Target volume per atom: 24.197 Å³, within 0.700 Å³. Candidates: 11 crystals that contain indium. Calculated one by one, PET-OMat-S, UPET.

Mean atomic mass is already known for every candidate. Listed below.

```
candidate    structure  mean atomic mass (u)
Al2InBP4            Pm                  37.9
InAu2PdSb         P3m1                 147.4
Ga4In3P7           R3m                  60.0
Ga2InN3           Immm                  49.4
Al2In3SbAs4         Cm                  82.0
Sc2AlInN4         R-3m                  36.0
GaInSe3            R3c                  84.3
GaInAsP            R3m                  72.6
In8As5P3          Amm2                  86.6
Ga2In2AsP3          Pm                  67.1
YAlGaInO6           R3                  39.6
```

Earlier results on crystals that contain indium: mean atomic mass and volume per atom mostly rise together. A higher mean atomic mass usually means a larger volume per atom. This guides which candidate to try.

Began with In8As5P3, which gives 28.409 Å³. The value is too high. With a lower mean atomic mass of 72.6 u, GaInAsP is next and gives 25.130 Å³. From the last two results, a straight line points to a mean atomic mass of about 68.6 u. Ran Ga2In2AsP3 (67.1 u): 24.258 Å³. That matches the target of 24.197 Å³. This is the crystal we looked for.